Of 13 crystals that contain zirconium, which reaches a bulk modulus of 234.28 GPa (tolerance 5.00 GPa)? Each candidate is calculated in turn with PET-OMAD-S in UPET 0.3.1.

Formation energy of each candidate, from earlier calculations:

```
candidate   structure  formation energy (eV/atom)
Zr3Hf2NbN6       P3m1                     -1.8282
Zr4P4C         I4/mmm                     -0.5680
ZrHfN          Pmn2_1                     -1.4236
Zr3C2            R-3c                     -0.7128
Zr2TiNb3        P-6m2                      0.1686
ZrWGe            Ima2                     -0.2755
ZrTiTa2W2        Pmma                      0.1710
Zr2TiN3        I4/mmm                     -1.9170
Zr3HfCN3         Amm2                     -1.7610
Zr2AlWN4           Cm                     -1.0912
ZrTaN2          P-6m2                     -1.6450
Zr3HfWC5          R3m                     -0.7729
ZrTi2NbSi8       Amm2                     -0.6572
```

The choice of candidate relies on earlier results for crystals that contain zirconium, in which a higher formation energy mostly came with a lower bulk modulus.

First candidate: ZrTi2NbSi8, with a bulk modulus of 136.80 GPa. Since the value is below the target, Zr2TiN3 follows, with its lower formation energy of -1.9170 eV/atom. It gives 238.03 GPa. The target was 234.28 GPa, and this crystal meets it. Search stopped after two runs.